I now ask what biaxial strain in the (110) plane brings the band gap of TiCdCu2S4 (I-42m) to 0.64 eV, allowing a tolerance of 0.01 eV. To find out, I carried out a series of PBEsol calculations in the unnamed code. Calculations are available only at the following settings: -2.25, -1.5, -0.75 and 0 %.

A first calculation at 0 % yields 0.67 eV. I began at one end of the range of settings, and the result there was too high. All remaining candidates lie on the opposite side, so the second run uses -1.5 %. It gives 0.60 eV. The straight line through the previous two results meets the target near -0.64 %. I chose -0.75 % as the closest setting and obtained 0.64 eV. This lies within the tolerance of the target, so I end the search here, after three runs.